The question is which of 13 crystals of space group Ama2 that contain tellurium has a volume per atom of 31.79 Å³, to within 0.20 Å³. Candidates are calculated one after the other with r2SCAN in VASP. The candidates and their known mean atomic masses are listed below.

| candidate | mean atomic mass (u) |
|---|---|
| In2HgTe4 | 134 |
| ZnCu2GeTe4 | 97 |
| Cu2HgGeTe4 | 114 |
| CdCu2GeTe4 | 103 |
| Zn2AlCuTe4 | 91 |
| AlCuTe2 | 86 |
| Ag2HgGeTe3Se | 119 |
| Cu2HgSnTe4 | 120 |
| Ag2GePbTe4 | 126 |
| CdCu2SnTeSe3 | 90 |
| CdAg2SiTe4 | 108 |
| ZnCuAgSnTe4 | 108 |
| Cu2HgSiTe4 | 108 |

The choice among candidates rests on a trend seen earlier for crystals of space group Ama2 that contain tellurium. There, a larger volume per atom mostly accompanies a higher mean atomic mass.

First, ZnCuAgSnTe4 is examined. Its volume per atom is 30.36 Å³. Since the result is too low, a candidate with a higher mean atomic mass is chosen. Ag2HgGeTe3Se has a mean atomic mass of 119 u and gives 30.83 Å³. The value falls short of the target, so the search moves to a higher mean atomic mass. The next candidate, Ag2GePbTe4, has 126 u. It yields 31.73 Å³. This crystal meets the target of 31.79 Å³ within the tolerance. Three runs were needed in total.